Tuning the lattice parameter c of Si2Sn (Cm) through the share of Sn replaced by C

For Si2Sn (Cm), the share of Sn replaced by C is varied until the lattice parameter c reaches 8.0805 Å within 0.0100 Å, with each run calculated by r2SCAN in VASP 6.6.1. At settings other than 0, 8.33, 12.5 and 25 %, no runs could be done.

The first run, at 0 %, gives 8.2347 Å. With the first run at the limit of the range and its value too high, only the settings on the far side were left to try. 8.33 % came next and gave 8.1053 Å.

The direction was right, but the step was too small. A run further on, at 25 %, gives 7.9187 Å. A linear estimate from the last two runs puts the target at about 10.5 %, so the next run is at 12.5 %, the nearest setting available. It gives 8.0767 Å. The difference from the target is within the tolerance, and the search was complete after four runs.

The following table gives every run from this section in the order of calculation.

```
share replaced (%)   c (Å)
0                   8.2347
8.33                8.1053
25                  7.9187
12.5                8.0767
```